Calculations with PBEsol in GPAW, one candidate at a time, are to find which of 12 crystals that contain caesium has a minimum direct gap of 3.3 eV within 0.2 eV.

Earlier calculations give the formation energy of each candidate, as listed in the table below.

```
candidate               formation energy (eV/atom)
CsNaGeBr6 (F-43m)                          -1.1060
CsBiF4 (R-3m)                              -2.5502
Cs3Rb5O4 (R3m)                             -0.9935
CsKGe2Br6 (Pm)                             -1.2056
Cs2GeSnBr2Cl4 (I4/mmm)                     -1.4123
Cs2PtS2 (Immm)                             -0.9730
CsGeI2F (Pm)                               -1.4733
CsRbH2 (R-3m)                              -0.1930
Cs2TeBr3Cl3 (R3m)                          -1.3379
CsNa2As (Heusler)                          -0.2851
CsF (rock salt)                            -2.6551
CsCaI3 (Pnma)                              -1.8274
```

Earlier results for crystals that contain caesium show that those with a higher formation energy mostly have a smaller minimum direct gap. The choice of candidate follows this rule. For Cs2TeBr3Cl3, the first candidate, the minimum direct gap comes out as 2.5 eV. Since the result is too low, CsCaI3 is taken next, with its lower formation energy of -1.8274 eV/atom. It gives 3.4 eV. The result meets the target of 3.3 eV within the tolerance, so this is the crystal sought.